Matching a wanted minimum direct gap within crystals that contain zinc

PBEsol calculations in CP2K, one candidate at a time, are used to find which of 13 crystals that contain zinc has a minimum direct gap of 2.953 eV to within 0.100 eV. The table lists the volume per atom of each candidate, taken from earlier calculations.

\begin{tabular}{lr}
\hline
candidate & volume per atom (Å³) \\
\hline
Zn4SiSnO8 (F-43m) & 10.8 \\
HfZn2SnO6 (R3) & 11.6 \\
ZnGa2GeN4 (I-42m) & 11.6 \\
Mg3ZnO4 (Cmmm) & 9.7 \\
Zn4SeS3 (Pm) & 20.2 \\
ZnSiO3 (R-3) & 9.1 \\
SrZn2O3 (Immm) & 12.3 \\
Zn2SiSnO6 (R3) & 10.1 \\
LiZnP (half-Heusler) & 15.4 \\
ZnCO3 (R-3c) & 9.4 \\
MgZn3O4 (P3m1) & 12.0 \\
Zn4Se3S (P3m1) & 21.9 \\
ZnCdSi2O6 (R3) & 9.9 \\
\hline
\end{tabular}

For crystals that contain zinc, earlier results link volume per atom and minimum direct gap: where the volume per atom is larger, the minimum direct gap is mostly smaller. This sets the order of the search.

ZnGa2GeN4 is calculated first and gives 1.464 eV. Too low. ZnCO3, whose volume per atom is 9.4 Å³, is smaller in volume per atom and gives 4.493 eV. A linear estimate puts the target at a volume per atom of about 10.5 Å³. Zn4SiSnO8 comes nearest with 10.8 Å³ and yields 1.182 eV. Drawing a straight line through the last two results gives about 10.1 Å³ for the volume per atom. Of those left, Zn2SiSnO6 (10.1 Å³) is nearest: 1.678 eV. The result is too low. Moving to a smaller volume per atom, Mg3ZnO4 at 9.7 Å³ gives 3.051 eV. This crystal is the one that was looked for, and the search ends.